We look for a maximum atomic orbital moment of 0.046 μB, within 0.003 μB, among 10 crystals of the Cu3Au type. Each candidate is calculated separately. The method is r2SCAN+SOC, the program VASP. We did not relax the structures again. They had been relaxed with r2SCAN before.

The table shows the maximum atomic spin moment for each candidate. These values come from earlier calculations.

```
candidate  max. spin moment of an atom (μB)
NiPt3                                  0.97
Fe3As                                  2.88
CrRh3                                  2.88
Fe3Pt                                  3.05
Ni3Pt                                  0.84
FePd3                                  3.50
FeNi3                                  3.17
Mn3Sn                                  3.75
Mn3Ge                                  3.19
Co3Pt                                  2.06
```

Earlier results hold a useful hint for crystals of the Cu3Au type. Those with a larger maximum atomic spin moment tend to have a smaller maximum atomic orbital moment. So the maximum atomic spin moment guides the search.

1. The first candidate is Ni3Pt. Its maximum atomic orbital moment comes out as 0.101 μB.
2. The value is above the target. Next comes Fe3As, whose maximum atomic spin moment is larger at 2.88 μB. The result is 0.054 μB.
3. Linear estimate puts the maximum atomic spin moment at about 3.23 μB, so Mn3Ge (3.19 μB) is next. It gives 0.003 μB.
4. The result is too low. A crystal with a smaller maximum atomic spin moment should help. We choose Fe3Pt, at 3.05 μB, and get 0.086 μB.
5. The result is too high. A crystal with a larger maximum atomic spin moment should help. We choose FeNi3, at 3.17 μB, and get 0.047 μB.

With this crystal the search is complete.